Among 11 crystals of two elements, which one reaches a density of 5.89 g/cm³, within 0.40 g/cm³? Calculations with WC in ABINIT go through them one at a time.

The table below gives the known mean atomic mass of each candidate.

```
candidate  structure  mean atomic mass (u)
TiTe2      CdI2 type                101.02
SiC         wurtzite                 20.05
TiSi2         P6/mmm                 34.68
WO3        ReO3 type                 57.96
ZrRu       CsCl type                 96.15
PtTe         WC type                161.34
TaC        rock salt                 96.48
PtMo         WC type                145.52
InTe       rock salt                121.21
CdSe        wurtzite                 95.69
MoS2           P-3m1                 53.36
```

The choice is guided by a trend seen earlier for crystals of two elements: those with a higher mean atomic mass tend to have a higher density.

For the first candidate, TiTe2, the calculated density is 6.55 g/cm³. The result is above the target. Moving to a lower mean atomic mass, we try CdSe (95.69 u), which gives 5.65 g/cm³. This crystal meets the target, so the search is done.